**Searching among crystals that contain lead for a target minimum direct gap**

Which of the 13 crystals that contain lead reaches a minimum direct gap of 3.32 eV, within 0.10 eV? The candidates are calculated in turn with HSE06, using VASP. For all candidates, the mean atomic mass is known in advance:

| candidate | mean atomic mass (u) |
|---|---|
| CdPb2SeS2 (P-3m1) | 112 |
| PbZrO3 (Imma) | 69 |
| Au2SiPbS4 (I222) | 95 |
| CdPb5S6 (C2/m) | 112 |
| Ba2TiPbO6 (Fm-3m) | 63 |
| CdPb4Te5 (C2/m) | 158 |
| HgPbSeS (P3m1) | 130 |
| Ge3PbTe4 (R3m) | 117 |
| Ba3Zr2PbO9 (P-3m1) | 63 |
| BeHg2PbTe4 (R3m) | 141 |
| TlPbBr3 (Pnma) | 130 |
| HgPb4Te5 (C2/m) | 167 |
| ZnSnPbSe3 (P3m1) | 105 |

The choice is guided by earlier results for crystals that contain lead, which show that those with a higher mean atomic mass mostly have a smaller minimum direct gap.

1. The calculation for HgPbSeS, the first candidate, yields 1.33 eV.
2. Too low. We move to a lower mean atomic mass and take PbZrO3, whose mean atomic mass is 69 u. The result is 3.31 eV.

The result falls within the tolerance, and the search among the crystals stops here after two runs.